## A crystal among films with (10-10) faces that contain arsenic with the target minimum direct gap

I went looking among 11 films with (10-10) faces that contain arsenic for one with a minimum direct gap of 0.811 eV (tolerance 0.030 eV), running GPAW 26.7.0 with PBEsol on one candidate after another.

The table below lists the mean nearest-neighbour distance of each candidate, which I took from earlier calculations.

| candidate | crystal structure | film | mean nearest-neighbour distance (Å) |
|---|---|---|---|
| GaAs(10-10) | wurtzite | 13.9 Å | 2.44 |
| KSnAs(10-10) | – | 7 Å, As at the surface | 2.84 |
| Ga3Sb2As(10-10) | – | 11 Å, As at the surface | 2.54 |
| In3Sb2As(10-10) | – | 12 Å, As at the surface | 2.71 |
| Ga6SbAs5(10-10) | P31m | 6.1 Å | 2.46 |
| InAs(10-10) | wurtzite | 14.9 Å | 2.61 |
| AlAs(10-10) | wurtzite | 10.4 Å | 2.43 |
| K2Sn2AsP(10-10) | – | 7 Å, P at the surface | 2.80 |
| K2HgAs(10-10) | P6_3/mmc | 9.0 Å | 3.09 |
| K2Sn2SbAs(10-10) | – | 7 Å, Sb at the surface | 2.91 |
| AlGa3In2As6(10-10) | P31m | 6.1 Å | 2.48 |

The choice was guided by earlier results on films with (10-10) faces that contain arsenic: those with a larger mean nearest-neighbour distance mostly have a smaller minimum direct gap.

1. I started with AlAs(10-10), whose minimum direct gap came out at 1.590 eV.
2. Too high. Next I took KSnAs(10-10), whose mean nearest-neighbour distance is larger (2.84 Å), and got 0.638 eV.
3. Following a straight line through the last two results, the target lies at a mean nearest-neighbour distance of about 2.77 Å. The nearest crystal left is K2Sn2AsP(10-10) (2.80 Å), and its result was 0.537 eV.
4. K2Sn2AsP(10-10) went the wrong way, contrary to what I expected from its mean nearest-neighbour distance. So mean nearest-neighbour distance is only part of the picture, and I continued. As the last result was too low, the search moved to a smaller mean nearest-neighbour distance and took InAs(10-10) (2.61 Å), giving 0.410 eV.
5. InAs(10-10) moved the result away from the target despite its mean nearest-neighbour distance, which shows that mean nearest-neighbour distance isn't the whole story. The search went on from there. As the last result was too low, the search moved to a smaller mean nearest-neighbour distance and took GaAs(10-10) (2.44 Å), giving 0.826 eV.

That makes this the crystal I was after, matching 0.811 eV closely enough.